The in-plane stress of Ta3AlC2 (P6_3/mmc) as a function of the biaxial strain in the (10-10) plane

The question is at which biaxial strain in the (10-10) plane the in-plane stress of Ta3AlC2 (P6_3/mmc) reaches 8.7 GPa, to within 1.0 GPa. Calculations with UPET 0.3.1 at the PET-OMat-S level are used to answer it. Calculations are, however, available only at -2.4, -1.2, +1.2 and +2.4 %, so the answer must be drawn from these settings alone.

The calculation at +1.2 % returns 4.8 GPa.

Because more stretching needs more tensile stress, a value that is too low indicates which side of the range to explore. The next run, at +2.4 %, yields 9.2 GPa.

The target of 8.7 GPa is thereby met to within the tolerance, and the search stops here.

By interpolation, the setting that gives precisely 8.7 GPa is about +2.26 %.